### A search among films with (110) faces that contain copper for a given work function

We searched among 10 films with (110) faces that contain copper for one with a work function of 3.97 eV, within 0.03 eV, calculating the work function with PBEsol in VASP for one candidate at a time.

The following table gives, for each candidate, the mean nearest-neighbour distance known from earlier calculations.

```
candidate	crystal structure	film	mean nearest-neighbour distance (Å)
Al7Cu(110)	Pmmm	6.8 Å	2.7144
Ni2Cu5Au3(110)	–	10 Å, Ni at the surface	2.5185
Mn2AlCu(110)	Pmmm	8.6 Å	2.5500
CoCuAg2(110)	P4mm	5.8 Å	2.5044
Al2CuRu(110)	P4/mmm	6.4 Å	2.5479
CoNiCu(110)	Imm2	10.1 Å	2.4142
MgCu(110)	P4mm	6.6 Å	2.5595
AlCuRu(110)	half-Heusler	4.0 Å	2.4242
TiCuRuW(110)	P4mm	8.8 Å	2.5262
Al2CoCu(110)	P4/mmm	4.0 Å	2.4705
```

For films with (110) faces that contain copper, a larger mean nearest-neighbour distance has mostly been found alongside a smaller work function in earlier results, which informed the order in which candidates were examined.

The first candidate, Al2CoCu(110), gives a work function of 4.75 eV. As the value lies above the target, the search continued with Al7Cu(110), which has a larger mean nearest-neighbour distance of 2.7144 Å and gives 3.99 eV. Its value matches the target of 3.97 eV within the tolerance, so this is the crystal that was sought.